# The biaxial strain in the (001) plane that gives MgSiO3 (Cmcm) a chosen density

The question here is at which biaxial strain in the (001) plane the density of MgSiO3 (Cmcm) reaches 4.10 g/cm³, within 0.01 g/cm³. It is answered with PET-OMAD-S calculations in UPET. For this question the available runs cover -3, -2, -1 and 0 % only.

Starting at 0 %, the calculation gives 4.07 g/cm³. So far the result is too low. It is known that stretching a crystal usually lowers its density, so −2 % is the natural next step, and it gives 4.20 g/cm³. The target lies between the results at −2 % and 0 %, so the next run is at −1 %, between the two, and gives 4.14 g/cm³. No available setting reaches the target of 4.10 g/cm³ within the tolerance. It falls between the results of the neighbours −1 % and 0 %, of which 0 %, with 4.07 g/cm³, is the closer. Joining the two results with a straight line puts the target at approximately −0.4 %.